Finding the biaxial strain in its plane that gives Ta3NbS8 (single layer) a target mean nearest-neighbour distance

For Ta3NbS8 (single layer), the biaxial strain in its plane is changed until the mean nearest-neighbour distance comes to 2.478 Å, within 0.001 Å. Method: r2SCAN. Program: the unnamed code. Runs are available only at 0, +1, +2 and +3 %.

First run: +2 %, giving 2.487 Å. Current value: too high. It is known that stretching a crystal usually moves its atoms apart. That points to +1 %, which gives 2.478 Å. That is close enough to 2.478 Å. Search done after two runs.